The aim is to find the biaxial strain in the (010) plane at which the mean nearest-neighbour distance of HfTi3Si4 (Pmmm) reaches 2.680 Å, within 0.006 Å. This is determined by calculations with PBE in VASP. Runs can be carried out at 0, +1.5, +3 and +4.5 % only.

Starting at 0 %, the value obtained is 2.639 Å.

With the value too low, the relation that stretching a crystal usually moves its atoms apart determines the side on which to continue. The run at +1.5 % returns 2.679 Å.

This is sufficiently close to 2.680 Å, and the search concludes at this point.